For Al2SbAs (P3m1), the share of As replaced by P was sought at which the maximum zone-centre vibration frequency equals 414.0 cm⁻¹, within 3.0 cm⁻¹. The answer was obtained from SevenNet-0+D3(BJ) calculations in SevenNet 0.13.0. No runs can be made at settings other than 0, 33.3, 66.7 and 100 %.

First, a run at 66.7 % was made, giving 405.9 cm⁻¹.

Too low a value was obtained, and one run does not show which way to go. A second run at 33.3 % gave 399.6 cm⁻¹.

The step took the value further from the target, so 100 %, on the opposite side, was tried next. It gave 412.3 cm⁻¹.

This agrees with the target of 414.0 cm⁻¹ within the tolerance. In total, three runs were made.